Tuning the minimum direct gap of MgZnCdO3 (P3m1) through the biaxial strain in the (11-20) plane

To find the biaxial strain in the (11-20) plane that brings the minimum direct gap of MgZnCdO3 (P3m1) to 0.84 eV within 0.01 eV, a series of PBEsol calculations was run in VASP 6.6.1. Calculations are, however, available only at -2, -1, 0, +1 and +2 %, so the answer must be drawn from these settings alone.

Starting at 0 %, one obtains 1.04 eV. As the value is above the target and the direction is not yet known, a second point is taken at -2 %, giving 1.10 eV. The direction was wrong. A run at +1 %, on the opposite side, gives 0.94 eV. A straight line through the last two runs reaches the target at about +2.9 %. The nearest available setting is +2 %, which gives 0.84 eV. This agrees with the target of 0.84 eV to within the tolerance, and the search ends after four runs.